Density of HgZnTe2 (R3m) as a function of biaxial strain in the (0001) plane

The biaxial strain in the (0001) plane is varied until the calculated density of HgZnTe2 (R3m) comes within 0.010 g/cm³ of 6.803 g/cm³. All runs use Stillinger-Weber in LAMMPS. No settings other than 0, +1, +2 and +3 % are accessible to calculation.

The initial run is made at 0 % and gives 7.006 g/cm³.

At this stage the result was too high. It is known that stretching a crystal usually lowers its density. Accordingly, the search moved to +2 %, where the calculated value was 6.865 g/cm³.

A linear estimate from the last two runs places the target near +2.9 %. The closest available setting is +3 %, which gives 6.799 g/cm³.

This satisfies the tolerance. In total the search comprised three runs.